We want the biaxial strain in the (001) plane at which GaCuSe2 (I-42d) has a volume per atom of 22.363 Å³, give or take 0.020 Å³. The runs below use SevenNet-0 in SevenNet. The settings available are -1.6, -0.8, 0, +0.8 and +1.6 %. No other values can be run.

The first run, at 0 %, gives 22.614 Å³.

The value so far is too high. Since stretching a crystal usually gives it more volume, the next setting to try is -1.6 %, and that gives 22.372 Å³. The result is within the tolerance around the target, which ends the search after two runs.